At which pressure does the lattice parameter a of BaSrCd4As4 (P-3m1) come to 4.551 Å, within 0.003 Å? I answered this with PBE calculations in VASP. The available settings are 0, 0.5, 1 and 2 GPa. No runs are possible between or beyond these values.

The first run, at 0 GPa, gave 4.557 Å.

The current value is too high. Pressure usually shortens the lattice parameters, so I chose 0.5 GPa as the next setting. It gave 4.542 Å. No setting met the tolerance. The target of 4.551 Å lies between the results for 0 GPa and 0.5 GPa, which are neighbouring settings, but neither result is close enough. The closer of the two is 0 GPa, at 4.557 Å. A straight line between the two results reaches the target at about 0.20 GPa.